The goal is a linear thermal expansion coefficient at 300 K of 35 ×10⁻⁶/K, to within 1 ×10⁻⁶/K, among 9 crystals of three elements. Candidates are calculated one after another with PBEsol in Quantum ESPRESSO 7.5. For every candidate, the bulk modulus is already available from previous calculations and is listed below.

| candidate | bulk modulus (GPa) |
|---|---|
| Cu4I3Cl (P-43m) | 51 |
| NaHF2 (R-3m) | 33 |
| Sr3CaSe4 (Pm-3m) | 47 |
| Al3As2N (I-4m2) | 95 |
| AlBP2 (P3m1) | 108 |
| TiTaMo2 (Heusler) | 215 |
| Mg2AgRh (Heusler) | 99 |
| RbKF2 (P4/mmm) | 31 |
| LiNi2Si (Heusler) | 166 |

In earlier results for crystals of three elements, bulk moduli and linear thermal expansion coefficients at 300 K mostly move in opposite directions: a higher bulk modulus, a smaller linear thermal expansion coefficient at 300 K. The selection follows this trend.

Starting with AlBP2, the linear thermal expansion coefficient at 300 K comes out at 3 ×10⁻⁶/K.

The result is below the target. We move to a lower bulk modulus and take RbKF2 (31 GPa), which gives 35 ×10⁻⁶/K.

This crystal is the one sought, and the search ends here.